We have 9 crystals that contain indium, and we want the one whose formation energy comes to -0.272 eV/atom, give or take 0.020 eV/atom. Each candidate gets its own optPBE-vdW calculation in VASP.

We start from what earlier calculations tell us about the mean nearest-neighbour distance of each candidate:

\begin{tabular}{lr}
\hline
candidate & mean nearest-neighbour distance (Å) \\
\hline
InNi2Au (P4/mmm) & 2.73 \\
In2Cu2TeS3 (C2) & 2.43 \\
KInO2 (R-3m) & 2.30 \\
InAg2Au (P4/mmm) & 2.96 \\
GaInTeS2 (Cc) & 2.43 \\
ZnInAsTe (R3m) & 2.59 \\
Ga3InTe2S4 (Cm) & 2.41 \\
InCuTeS (Cc) & 2.47 \\
In3AgAs2Te2 (P-4m2) & 2.75 \\
\hline
\end{tabular}

Among crystals that contain indium, earlier results show that a larger mean nearest-neighbour distance mostly comes with a higher formation energy. This guides which candidate we try next. Starting with In2Cu2TeS3, the formation energy is -0.485 eV/atom. With the value below the target, ZnInAsTe is tried next for its larger mean nearest-neighbour distance of 2.59 Å. The result is -0.336 eV/atom. The linear estimate from the last two results is a mean nearest-neighbour distance of about 2.66 Å. We take InNi2Au (2.73 Å), the closest one left, and get -0.093 eV/atom. One thing to write down before we move on: this search finished without a hit. The rule we searched by and the numbers so far both point to a mean nearest-neighbour distance between 2.59 Å and 2.73 Å, yet none of the candidates left untried has one in that range. Of everything we ran, ZnInAsTe came closest, at -0.336 eV/atom.